Search over biaxial strain in the (010) plane for the wanted in-plane stress of MgZn5O6 (C222)

For MgZn5O6 (C222), we are looking for the biaxial strain in the (010) plane that gives an in-plane stress of 0.85 GPa within 0.20 GPa. Each run is an r2SCAN calculation in VASP. Only -1.6, -0.8, +0.8 and +1.6 % are open to us as settings for the runs.

Starting from −1.6 %, we get −1.63 GPa. So far the result is too low. Since more stretching needs more tensile stress, we moved to +0.8 % next, and that gave 0.79 GPa. This is close enough to the target of 0.85 GPa, and we stop after two runs.